Which of the crystals of space group I-4 has the wanted band gap

Among 13 crystals of space group I-4, we look for one that reaches a band gap of 4.4 eV, within 0.2 eV, calculating each candidate with PBE+D3(BJ) in GPAW 26.7.0.

The table below lists the volume per atom of every candidate, taken from earlier calculations.

```
candidate   volume per atom (Å³)
BPO4                        10.6
GaInCu2Te4                  28.3
AlGaCu2S4                   18.5
Si4SnC5                     11.3
Ga2CdSe4                    25.5
Ga2HgSe4                    25.7
Ga2HgS4                     22.6
GaInAg2Te4                  31.6
Ga2HgTe4                    31.5
BAsO4                       11.6
GaInCu2Se4                  23.2
GaInCu2S4                   19.9
Si4PbC5                     11.5
```

To choose among the candidates, the search uses what earlier results show for crystals of space group I-4, namely that a larger volume per atom mostly comes with a smaller band gap. The first candidate, Ga2HgS4, gives 1.7 eV. Too low, so we pick a crystal with a smaller volume per atom, namely BAsO4 at 11.6 Å³. It yields 4.3 eV. So the search ends here, with the crystal it looks for.